# A crystal with a set density, chosen from crystals that contain bismuth

The density of 10 crystals that contain bismuth is calculated one by one with PBE in SIESTA 5.4.2 until one comes within 0.3 g/cm³ of 3.5 g/cm³.

For every candidate, the mean atomic mass is known in advance. The values are as follows.

```
candidate   structure  mean atomic mass (u)
Pd6GeBi          R-3m                115.02
Rb2AgBiCl6     P4/mmm                 70.05
NaBiS2           R-3m                 74.02
Sc2BiN3          Immm                 56.82
SrAuBi       P6_3/mmc                164.52
Mg2CdBi2        P-3m1                115.80
BaSrBiSb5      P4/mmm                130.34
BaSrBi6        P4/mmm                184.85
InCuAu2Bi        P3m1                156.26
MgTiNi2Bi2        R3m                101.25
```

Since earlier results for crystals that contain bismuth show a higher mean atomic mass mostly going with a higher density, the mean atomic mass is used to guide the choice. MgTiNi2Bi2 is calculated first. Its density is 8.5 g/cm³. With the value too high, a candidate with a lower mean atomic mass follows. Rb2AgBiCl6, whose mean atomic mass is 70.05 u, gives 3.4 g/cm³. The crystal therefore meets the condition, and no further candidates need to be checked.